Which of 9 crystals that contain caesium has a band gap of 2.39 eV, to within 0.20 eV? The band gap is obtained candidate by candidate from HSE06@PBE calculations in GPAW. Before these calculations, the structures had been relaxed using PBE.

The mean atomic mass of each candidate is already known and is listed below.

\begin{tabular}{lr}
\hline
candidate & mean atomic mass (u) \\
\hline
CsRbAu6S4 (Cm) & 127 \\
CsGeI3 (cubic perovskite) & 117 \\
Cs2BrCl (P4/mmm) & 95 \\
Cs2Na2Sb2O5 (Cm) & 58 \\
Cs2Pb2I3F3 (Pmm2) & 112 \\
Cs5LiS6 (Amm2) & 72 \\
CsNaCl2 (R-3m) & 57 \\
Cs3K2Cl5 (P4/mmm) & 65 \\
CsAu3SbCl (P3m1) & 147 \\
\hline
\end{tabular}

Among crystals that contain caesium, a higher mean atomic mass has in earlier results mostly gone together with a smaller band gap, and the selection follows this relation.

Cs2Na2Sb2O5 is taken first and gives 3.74 eV. Since the result is too high, Cs5LiS6 is chosen next for its higher mean atomic mass (72 u). Its calculation yields 2.50 eV. This crystal thus meets the target of 2.39 eV within the tolerance and ends the search after two runs.